### Looking among crystals that contain selenium for one with the wanted band gap

Which of these 12 crystals that contain selenium has a band gap of 2.1 eV, within 0.1 eV? To find out, I calculate the band gap for one candidate at a time with PBE0 in VASP. The relaxation of the structures was done separately, with LDA, before these calculations. Here are the candidates with their mean atomic masses, which are known in advance:

```
candidate      structure  mean atomic mass (u)
Bi4Sb4Te10SeS         P1                 135.5
BaSe2               C2/c                  98.4
Cd4TeSe2S             Pm                  95.9
ZnCdSeS             P3m1                  72.2
Cd2SeS              P3m1                  84.0
ZnHgSe2             P3m1                 106.0
BaCuSeF           P4/nmm                  74.7
Ba4SeS7               P1                  71.1
Mg2SeS              P3m1                  39.9
Ba2Se3S               Pc                  90.6
Zn2SeS              P3m1                  60.4
Cd4Se3S             Pmm2                  89.8
```

In earlier results for crystals that contain selenium, the ones with a higher mean atomic mass were mostly the ones whose band gap was smaller, and that guided the order of the search. I started with Mg2SeS, which gave 4.6 eV. The result lies above the target. The next candidate was BaSe2, with a higher mean atomic mass of 98.4 u, and it gave 2.1 eV. That matches the target of 2.1 eV within the tolerance, so this is the crystal I was looking for. It took two runs to find it.